**Notes on strain along [11-20] under uniaxial stress and the target volume per atom of ZnS (wurtzite)**

Target: a volume per atom of 19.395 Å³ for ZnS (wurtzite), within 0.010 Å³. To get there, the strain along [11-20] under uniaxial stress is changed and each run is calculated in VASP with PBEsol. Calculations are limited to 0, +0.8, +1.6 and +2.4 %.

First run at 0 %: 19.250 Å³. Current value too low. As stretching a crystal usually gives it more volume, +1.6 % is the setting to try now. It gives 19.372 Å³. Moving further in the same direction, to +2.4 %, gives 19.430 Å³. Neither +1.6 % nor +2.4 % comes within the tolerance, though 19.395 Å³ lies between their results and no setting lies between them. Nearest: +1.6 %, with 19.372 Å³. Drawing a straight line between the results gives about +1.92 %.